We want to find, among 12 crystals of three elements, one with a transverse speed of sound of 1.498 km/s give or take 0.090 km/s. Each candidate is calculated in turn using MACE 0.3.16 with MACE-MPA-0.

The table below lists the mean nearest-neighbour distance of each candidate, taken from earlier calculations.

```
candidate  structure  mean nearest-neighbour distance (Å)
TaW2N3            Cm                               2.1583
GdRu3Si2      P6/mmm                               2.5566
Sc2Se2S        P-6m2                               2.6326
FeNi2Pt         Cmmm                               2.6041
ThCdIr         P-62m                               2.9035
MgVO3           Cmcm                               1.8579
Ta3Co2Cu      P4/mmm                               2.6814
Cr2AlGe     P6_3/mmc                               2.5853
Al4AsP3          R3m                               2.3869
MgCdTe2        I-42d                               2.8360
MnCrB8          C2/m                               1.7954
Ti2InB      P6_3/mmc                               2.4015
```

Earlier results for crystals of three elements show that those with a larger mean nearest-neighbour distance mostly have a lower transverse speed of sound. This guides which candidate to try next.

To begin, we calculate Cr2AlGe and obtain 2.163 km/s. That is too high, so we move to a crystal with a larger mean nearest-neighbour distance: Ta3Co2Cu, at 2.6814 Å. It gives 1.944 km/s. A straight line through the last two results puts the target at a mean nearest-neighbour distance of about 2.8771 Å. Of the candidates left, ThCdIr comes nearest with 2.9035 Å, and it gives 1.484 km/s. The result of 1.484 km/s for ThCdIr is within tolerance, and the search ends here after three runs.